Among 9 crystals of space group P3m1, we look for one whose effective hole mass comes to 0.43 mₑ, allowing 0.04 mₑ. The effective hole mass is obtained with PBE in SIESTA, candidate by candidate.

Values of the band gap, known from earlier calculations, are available for all candidates and are gathered below.

```
candidate    band gap (eV)
Mg2Cd2HgS5             0.9
Mg2Cd2HgSe5            0.5
MgHgTe2                0.5
ScAl2InN4              1.6
Mg2ZnCdO4              0.9
MgZnGe2O4              0.9
Mg2Cd2HgTe5            0.6
YScAl2O6               3.0
Zn5CdO6                0.3
```

For crystals of space group P3m1, earlier results link a larger band gap to a larger effective hole mass in most cases. The choice of the next candidate follows this rule.

A first calculation, for YScAl2O6, yields an effective hole mass of 1.29 mₑ.

This is too high, so a crystal with a smaller band gap comes next: ScAl2InN4, with 1.6 eV. It gives 0.57 mₑ.

Being too high, the value points to a smaller band gap. Accordingly, Mg2ZnCdO4 (0.9 eV) is calculated next, giving 1.06 mₑ.

The result for Mg2ZnCdO4 moved away from the target, against the rule of thumb, so the band gap is evidently not all that counts. The search therefore continues. Being too high, the value points to a smaller band gap. Accordingly, Zn5CdO6 (0.3 eV) is calculated next, giving 0.43 mₑ.

The search ends here. For Zn5CdO6 the value is 0.43 mₑ, close enough to 0.43 mₑ, and four runs were made in all.